**Matching a wanted minimum direct gap within crystals that contain gallium**

The minimum direct gap should be 1.64 eV, within 0.09 eV. Candidates: 12 crystals that contain gallium, calculated in turn with revPBE in Quantum ESPRESSO 7.5. Geometry relaxation was done separately, with PBEsol. Already available for all candidates is the mean atomic mass:

```
candidate	mean atomic mass (u)
AlGaAg6F12 (R-3m)	48.60
Ga2O3 (R-3c)	37.49
AlGa2N3 (P6_3mc)	34.74
Ga2O3 (Cmcm)	37.49
AlGaIn2As4 (Cm)	78.25
GaInN2 (P3m1)	53.14
Sc5GaN6 (P-6m2)	31.55
Sc2GaN3 (Immm)	33.61
Ga3P2N (Imm2)	47.52
NbGaPb2O6 (P4/mmm)	67.30
GaInCu2O4 (P2/m)	46.95
Al4GaBi3O12 (R3)	49.83
```

The choice of candidates follows a trend seen earlier for crystals that contain gallium. Those with a higher mean atomic mass mostly have a smaller minimum direct gap. The search starts at Ga3P2N, which gives a minimum direct gap of 0.44 eV. Below target. Next is Sc5GaN6, with a lower mean atomic mass of 31.55 u: 1.66 eV. This crystal meets the target within the tolerance. The search stops here.